Finding the biaxial strain in the (010) plane that gives Sc3AlGaN5 (Imm2) a wanted density

The task in this entry is to find the biaxial strain in the (010) plane at which the density of Sc3AlGaN5 (Imm2) comes to 4.65 g/cm³, with a tolerance of 0.01 g/cm³. I use PBE in Quantum ESPRESSO. The available settings are limited to 0, +0.75, +1.5 and +2.25 %. No other settings can be run.

At 0 % the result is 4.74 g/cm³. Because stretching a crystal usually lowers its density, a value that is too high tells me which side to search. I choose +1.5 % and obtain 4.65 g/cm³. This meets the target of 4.65 g/cm³ within the tolerance, so no further run is needed.